### Screening of crystals of four elements for minimum direct gap

Among 13 crystals of four elements, a crystal with a minimum direct gap of 0.408 eV within 0.050 eV is sought. The minimum direct gap is obtained for one candidate after another from rev-vdW-DF2 calculations in VASP.

The table below lists the mean nearest-neighbour distance of each candidate, as known from earlier calculations.

| candidate | mean nearest-neighbour distance (Å) |
|---|---|
| WMoTe3S (Imm2) | 2.6255 |
| BiSb3Te2Se4 (Cm) | 2.8866 |
| Ge8Te2Se5S (Pm) | 2.5848 |
| Sc2BiSbTe6 (Pm) | 2.9410 |
| GeBiSbTe4 (P2_1/m) | 2.9952 |
| Mg2CdGeO4 (Cm) | 2.0572 |
| Al3B3PN5 (Amm2) | 1.6091 |
| Ge2Sn2TeS3 (Pm) | 2.5850 |
| SiPbSbP (R3m) | 2.4506 |
| Pb8TeSe5S2 (Pm) | 3.0305 |
| MgGa2SiO6 (P-6m2) | 1.8303 |
| AlGaBN3 (Cmcm) | 1.6589 |
| ScAlIn2N4 (R3m) | 2.2206 |

Earlier results for crystals of four elements show that those with a larger mean nearest-neighbour distance mostly have a smaller minimum direct gap. This guides the choice of the next candidate.

The search begins with Al3B3PN5. Its minimum direct gap is calculated as 1.542 eV. Since the result exceeds the target, the next candidate should have a larger mean nearest-neighbour distance. This is Ge8Te2Se5S (2.5848 Å), which gives 0.636 eV. The linear estimate based on the last two results corresponds to a mean nearest-neighbour distance of approximately 2.8303 Å. The next candidate is therefore BiSb3Te2Se4, with 2.8866 Å, which gives 0.251 eV. A linear estimate from the last two results places the target near a mean nearest-neighbour distance of 2.7635 Å. The closest remaining candidate is WMoTe3S, at 2.6255 Å. Its result is 0.408 eV. This is the crystal that was sought, and the search ends.